Search over thickness of a film with (110) faces for ZnS (zinc blende). Target band gap: 2.344 eV ± 0.020 eV. Method PBE, program Quantum ESPRESSO. Runs are possible only at 3.9, 5.8, 7.7 and 9.6 Å.

Run 1: 7.7 Å, result 2.422 eV. Too high, and the direction is not yet known. Second run at 5.8 Å: 2.433 eV.

Wrong direction. Switching to 9.6 Å gives 2.342 eV. This is within tolerance of the target, so the search ends.